Target: a lattice parameter b of 2.630 Å for NiIrRu2 (P2/m), within 0.002 Å. Setting: pressure. Method: PBEsol in VASP. Calculations are available only at 0, 5, 10 and 20 GPa.

At 0 GPa, the result is 2.654 Å. So far the value is too high. The next setting is 5 GPa, chosen because pressure usually shortens the lattice parameters. It gives 2.641 Å. Drawing a straight line through the last two results points to about 9.2 GPa. At the nearest setting, 10 GPa, the result is 2.629 Å. This is within the tolerance of the target, so the search stops.